A search among crystals that contain silicon for a given shear modulus

To identify which of 11 crystals that contain silicon has a shear modulus of 73 GPa, within 4 GPa, candidates are calculated singly with LDA in VASP 6.6.1. Values of formation energy for all candidates are available from previous calculations:

| candidate | formation energy (eV/atom) |
|---|---|
| SnSiO4 (Pc) | −2.37 |
| SiSn (Pmma) | 0.14 |
| Hf4TiSi2SnO16 (P-4m2) | −3.38 |
| TiNbSi2 (Pmmm) | −0.52 |
| BaSr2Al3Si3H3 (R3) | −0.54 |
| Mg8SiGe3 (Pm-3m) | −0.28 |
| SiGeO4 (Cmmm) | −2.61 |
| SiGeS4 (P-4m2) | −0.53 |
| Ni2PdPtSi2 (P3m1) | −0.54 |
| CaHfSi2 (Amm2) | −0.58 |
| LiCoIrSi (F-43m) | −0.63 |

Among crystals that contain silicon, those with a higher formation energy have mostly had a lower shear modulus in earlier results, and the search uses this as a guide. The first candidate is TiNbSi2, with a calculated shear modulus of 66 GPa. The value lies below the target, so CaHfSi2, whose formation energy is lower at −0.58 eV/atom, is calculated next. It gives 70 GPa. This lies inside the tolerance, which identifies this crystal as the one sought.